Our question concerns Zn3AsP (Cmme): what pressure brings its density to 5.45 g/cm³, give or take 0.05 g/cm³? To find out, we run PET-OMAD-S calculations in UPET 0.3.1. You are limited to the settings 0, 4, 8 and 16 GPa, and no runs can be made at values in between.

At 0 GPa, where we start, the calculation gives 5.33 g/cm³. Since the value is too low and pressure raises the density, there is no need to test settings on the other side. The next run, at 8 GPa, produces 5.82 g/cm³. Since the results at 0 GPa and 8 GPa bracket the target, the next run is at 4 GPa, in between, and gives 5.59 g/cm³. At this point the search stops without success: the settings 0 GPa and 4 GPa are adjacent, their results bracket the target of 5.45 g/cm³, and both lie outside the tolerance. The nearest result belongs to 0 GPa and is 5.33 g/cm³. A straight line through the two points crosses the target near 1.8 GPa.